Which pressure gives ZnS (zinc blende) a lattice parameter a of 5.2435 Å, within 0.0060 Å? Runs with r2SCAN+D3(BJ) in GPAW 26.7.0 are used to find it. Runs are available only at 0, 1.5, 3, 4.5 and 6 GPa.

The first run, at 1.5 GPa, gives 5.3193 Å. The last result was too high. The next setting was chosen on the side indicated by a known effect. That effect is that pressure usually shortens the lattice parameters. With 3 GPa, the value is 5.2908 Å. A straight line through the last two runs reaches the target at about 5.5 GPa. The nearest available setting is 6 GPa. It gives 5.2394 Å. The search finished after three runs. The last result is within the tolerance.